We search 11 crystals that contain zirconium for one with a density of states near the Fermi level of 0.89 states/eV per atom, within 0.04 states/eV per atom, and calculate the density of states near the Fermi level with PBEsol in VASP for one candidate at a time. Earlier calculations provide the mean nearest-neighbour distance of each candidate, listed below.

<table>
<tr><th>candidate</th><th>structure</th><th>mean nearest-neighbour distance (Å)</th></tr>
<tr><td>Zr4HfN5</td><td>Immm</td><td>2.2603</td></tr>
<tr><td>Li3Zr2Ir3B</td><td>R3m</td><td>2.2230</td></tr>
<tr><td>ZrHfRe2W2</td><td>Imm2</td><td>2.7881</td></tr>
<tr><td>ZrHfCo4Si4</td><td>Cmmm</td><td>2.3457</td></tr>
<tr><td>ZrIn</td><td>CsCl type</td><td>3.0352</td></tr>
<tr><td>ZrTi2</td><td>I4/mmm</td><td>2.7900</td></tr>
<tr><td>NaZrAl4</td><td>Pm</td><td>2.8239</td></tr>
<tr><td>Zr2Hf2TiN5</td><td>Immm</td><td>2.2173</td></tr>
<tr><td>ZrNi2Sn</td><td>Heusler</td><td>2.6972</td></tr>
<tr><td>Zr2CO</td><td>P4/mmm</td><td>2.2990</td></tr>
<tr><td>ZrHfTiS6</td><td>P3m1</td><td>2.4939</td></tr>
</table>

Earlier results for crystals that contain zirconium show that those with a larger mean nearest-neighbour distance mostly have a higher density of states near the Fermi level, and this guides the choice. The search begins with ZrHfTiS6. Its density of states near the Fermi level is 0.35 states/eV per atom. Too low. We therefore turn to ZrTi2, whose mean nearest-neighbour distance is larger at 2.7900 Å, and obtain 1.61 states/eV per atom. By linear estimate from the last two results, the target lies near a mean nearest-neighbour distance of 2.6208 Å. The closest remaining candidate, ZrNi2Sn at 2.6972 Å, gives 0.57 states/eV per atom. The linear estimate through the last two points is a mean nearest-neighbour distance of 2.7258 Å. The nearest candidate still open is ZrHfRe2W2, with 2.7881 Å. The result is 0.64 states/eV per atom. After four runs, the search stops here. The results point to a mean nearest-neighbour distance between 2.7881 Å and 2.7900 Å for the wanted crystal, yet no untried candidate lies in that interval. The nearest value comes from ZrHfRe2W2, with 0.64 states/eV per atom.